Selecting from crystals of space group I4/mmm that contain ruthenium by mean nearest-neighbour distance

The task was to identify, among 12 crystals of space group I4/mmm that contain ruthenium, a crystal with a mean nearest-neighbour distance of 2.7553 Å ± 0.0200 Å. I calculated candidates one by one using r2SCAN in the unnamed plane-wave code.

Known mean atomic mass of the candidates:

| candidate | mean atomic mass (u) |
|---|---|
| Zr3RuN4 | 53.8 |
| Ta2CuRu | 131.6 |
| Nb8Ru | 93.8 |
| LaRu2Ge2 | 97.3 |
| Nb7Ru | 93.9 |
| HoRu2Ge2 | 102.5 |
| LaRu2As2 | 98.2 |
| TiTa2RuPb4O12 | 76.6 |
| ZrRu2Si2 | 69.9 |
| LaRu2Si2 | 79.4 |
| Ta2AgRu | 142.7 |
| Cu2Ru | 76.1 |

Earlier results for crystals of space group I4/mmm that contain ruthenium link the two properties: a higher mean atomic mass mostly means a larger mean nearest-neighbour distance. I pick the candidate accordingly.

My first calculation was for ZrRu2Si2. It gave 2.4919 Å. The result is below the target. Next came LaRu2As2, with a higher mean atomic mass of 98.2 u, which gave 2.6002 Å. From a straight line through the last two results, the target lies at a mean atomic mass of about 138.7 u. The run for Ta2AgRu, the nearest remaining candidate at 142.7 u, gave 2.8333 Å. A straight line through the last two results puts the target at a mean atomic mass of about 127.8 u. Of the remaining candidates, Ta2CuRu comes nearest (131.6 u), and it gave 2.7576 Å. With this result inside the tolerance, I have found the crystal, after four runs.